# Finding the biaxial strain in the (111) plane that gives AlSb (zinc blende) the wanted minimum direct gap

At which biaxial strain in the (111) plane does the minimum direct gap of AlSb (zinc blende) reach 0.724 eV, within 0.030 eV? We answer this with calculations using PBE in ABINIT. One practical point before we go on: calculations can be done only at 0, +1, +2 and +3 %.

The calculation at +1 % comes first and gives 1.083 eV.
The result is too high, but a single run does not show which way to move. A second run at +3 % gives 0.725 eV.
We have hit the target of 0.724 eV closely enough, so no more runs are needed. In total the search took two runs.